We search for the share of Zn replaced by Mg that brings the effective electron mass of Zn2CdO3 (R3) to 0.241 mₑ ± 0.005 mₑ. All runs use PBEsol in SIESTA 5.4.2. Only the settings 25, 50, 75 and 100 % can be used.

The search begins at 75 %, which gives 0.226 mₑ.

The value is below the target. To find the direction, we run at 100 % and get 0.252 mₑ.

No available setting meets the target. The results for the neighbouring settings 75 % and 100 % bracket 0.241 mₑ, but both lie outside the tolerance. 100 % comes closest, at 0.252 mₑ. Between the two, a straight line gives about 89 %.